For Zn3PbTe2Se2 (Cm), the biaxial strain in the (010) plane giving a density of 5.91 g/cm³, within 0.02 g/cm³, was sought. The runs used PBE+D3 in SIESTA. Runs were available for -2.4, -1.2, 0, +1.2 and +2.4 %, and only for these.

The first run, at 0 %, gave 5.82 g/cm³. −2.4 % was run next and gave 5.98 g/cm³. It lay on the side indicated by physics, since stretching a crystal usually lowers its density and the value so far had been too low. A straight line through the last two runs reached the target at about −1.3 %. The nearest available setting was −1.2 %, which gave 5.90 g/cm³. The search ended here, since the result was within the tolerance.